Question: which of 12 crystals of space group Pmm2 that contain cobalt has a density of 9.1 g/cm³, within 0.2 g/cm³? We calculate the density with PET-OMat-S in UPET 0.3.1, one candidate at a time.

Each candidate with its mean atomic mass, which we already have:

| candidate | mean atomic mass (u) |
|---|---|
| Co6CuPd | 65.45 |
| CoRh2Ir | 114.24 |
| FeCo3 | 58.16 |
| Co3Cu3Sn2 | 75.61 |
| Na4Co4As3P | 48.62 |
| Co3Au3Sn2 | 125.64 |
| MnFeCo3Ni3 | 57.96 |
| Fe2Co2Ni7Pt | 69.62 |
| Co3Ni2Pt3 | 109.93 |
| CoIrW5Mo | 158.29 |
| Fe2CoNi3Pd2 | 69.94 |
| Co3Ag3Sn2 | 92.23 |

Earlier results for crystals of space group Pmm2 that contain cobalt show that those with a higher mean atomic mass mostly have a higher density. That guides the choice here. The first crystal calculated is CoIrW5Mo. Result: 17.1 g/cm³. Too high. So next a crystal with a lower mean atomic mass: Fe2CoNi3Pd2, whose mean atomic mass is 69.94 u. It gives 9.5 g/cm³. Linear estimate from the last two results: a mean atomic mass of about 65.29 u. The closest remaining candidate is Co6CuPd (65.45 u). Result: 9.4 g/cm³. Since that is too high, we pick a crystal with a lower mean atomic mass, namely MnFeCo3Ni3 at 57.96 u. It gives 8.7 g/cm³. A linear estimate puts the required mean atomic mass at about 62.24 u. Among the remaining crystals FeCo3, at 58.16 u, is nearest. Its result is 9.0 g/cm³. This is the crystal that was sought, with a value matching 9.1 g/cm³.